Matching a wanted density of states near the Fermi level within films that contain tantalum

Which of these 11 films that contain tantalum has a density of states near the Fermi level of 0.26 states/eV per atom, within 0.05 states/eV per atom? We calculate the density of states near the Fermi level one candidate at a time with PBE in VASP 6.6.1. We already have the mean nearest-neighbour distance for all candidates from earlier calculations. Here they are.

| candidate | crystal structure | film | mean nearest-neighbour distance (Å) |
|---|---|---|---|
| TaAl(11-20) | WC type | 8.8 Å | 2.778 |
| Ta3Si4Ge2(001) | C2 | 20.0 Å | 2.602 |
| TaSiC2(11-20) | P3m1 | 6.4 Å | 1.897 |
| TaNbVC3(010) | Imm2 | 6.6 Å | 2.111 |
| TaAg3(111) | Cu3Au type | 7.2 Å | 2.875 |
| TaNbCN(100) | Imm2 | 4.5 Å | 2.106 |
| TiTaSi2(100) | Immm | 5.4 Å | 2.580 |
| TaMo(100) | Cmmm | 4.9 Å | 2.655 |
| TaNbTc2(110) | – | 9 Å, Ta at the surface | 2.676 |
| Ta3CN2(010) | Amm2 | 18.5 Å | 2.078 |
| Ta2Nb3C5(001) | – | 11 Å, Ta at the surface | 2.178 |

We can use what is known for films that contain tantalum. In earlier results, those with a larger mean nearest-neighbour distance mostly had a higher density of states near the Fermi level, so that is how we pick.

1. First up is Ta2Nb3C5(001), which gives 0.40 states/eV per atom.
2. Above the target, so a smaller mean nearest-neighbour distance is next: Ta3CN2(010) with 2.078 Å. Result: 0.34 states/eV per atom.
3. Drawing a line through the last two points, the target sits near a mean nearest-neighbour distance of 1.945 Å. TaSiC2(11-20) comes closest with 1.897 Å and gives 0.28 states/eV per atom.

That matches the target 0.26 states/eV per atom within the tolerance, so this is the crystal we wanted.